# Matching a set volume per atom within crystals of space group P-3m1

We look among 16 crystals of space group P-3m1 for one whose volume per atom is 12.9 Å³, to within 0.9 Å³. Each candidate is calculated separately with rev-vdW-DF2 in CP2K. Each candidate with its mean atomic mass, which we already have:

```
candidate  mean atomic mass (u)
ZrTi2N3                      38
Ti3C2                        34
KNaCl2                       33
GeSb4Te7                    121
ReWS4                        83
HfTa2C3                      96
GeBi4Te7                    150
ZrNb2N3                      53
Cd3Pd2                      110
Hf3Se2S4                     91
Ba2Bi2Se5                   121
Zr2TaC3                      67
CdPb2SeS2                   112
Zr2HfC3                      66
WTeS                        114
HfSnSe4                     102
```

Earlier results on crystals of space group P-3m1 link the two properties. Where the mean atomic mass is higher, the volume per atom is mostly larger as well, and this guides which candidate to try.

First candidate: HfSnSe4. Its volume per atom comes out at 26.3 Å³.

Too high, so we go to a lower mean atomic mass: ZrNb2N3 (53 u), which gives 11.2 Å³.

A linear estimate puts the required mean atomic mass at about 59 u. Among the remaining crystals Zr2HfC3, at 66 u, is nearest. Its result is 12.9 Å³.

This crystal meets the condition, and the search ends here.